Which of 11 films that contain sulfur had an ionisation energy of 5.6 eV, within 0.1 eV? The ionisation energy was calculated for one candidate at a time with HSE06 in VASP. The calculations started from structures that had already been relaxed with PBEsol. Previous calculations supplied the starting point, namely the band gap of each candidate, listed here.

```
candidate            crystal structure                    film  band gap (eV)
SnS2(001)                        Fd-3m                   7.8 Å           1.94
ZnS(10-10)                           –  10 Å, S at the surface           3.53
Zn7Al7P5S7N2(11-20)                  –  13 Å, N at the surface           2.76
Pb3TeSeS(100)                     I4mm                   4.4 Å           1.93
Mg5TeS4(100)                     I-4m2                   6.2 Å           2.69
HgS(10-10)                      P3_221                  11.9 Å           2.54
Zn3CdHgS5(11-20)                   R3m                   3.9 Å           3.18
KGdS2(11-20)                      R-3m                   8.1 Å           3.21
Pb4Se3S(110)                    P4/mmm                   6.0 Å           1.89
Mg3Te2S(11-20)                   P-3m1                   4.0 Å           2.45
GeSn2Te2S(11-20)                  P3m1                   6.3 Å           0.67
```

This rule held for films that contain sulfur in earlier results: those with a larger band gap mostly had a higher ionisation energy. It shaped the order of the search.

Zn7Al7P5S7N2(11-20) was calculated first. Its ionisation energy came to 5.9 eV.

Since the value was above the target, Mg3Te2S(11-20) was tried next, with a smaller band gap of 2.45 eV. The result was 5.6 eV.

The match was close enough to 5.6 eV, and the search among the crystals ended with this one.